Target: a minimum direct gap of 4.63 eV, within 0.20 eV. Candidates: 11 crystals that contain strontium. Each is calculated in turn with HSE06@PBE in GPAW. Structures were relaxed with PBEsol before these calculations.

Known mean atomic mass for each candidate:

| candidate | mean atomic mass (u) |
|---|---|
| Sr2Ca2As2O (Imm2) | 60.18 |
| SrSi6N8 (Imm2) | 24.55 |
| CsSr2AsI2 (P-6m2) | 106.15 |
| Sr3Nb4Pb3S16 (C2/m) | 68.04 |
| KSrCO3F (P-6m2) | 29.39 |
| BaSrZrSnO6 (F-43m) | 53.09 |
| SrWSe4 (I4_1/a) | 97.89 |
| SrBrF (P4/nmm) | 62.17 |
| SrHfGa2O6 (Imm2) | 50.16 |
| Sr2TaBiO6 (Pmm2) | 66.12 |
| BaSrZrSnO6 (Pmmm) | 53.09 |

For crystals that contain strontium, earlier results indicate that the minimum direct gap is mostly smaller where the mean atomic mass is higher. The search uses this to decide which candidate to try.

The search starts with KSrCO3F. The result is 6.00 eV. The result is above the target. SrHfGa2O6 has a higher mean atomic mass (50.16 u) and is tried next. It gives 4.72 eV. That matches 4.63 eV. Search done after two runs.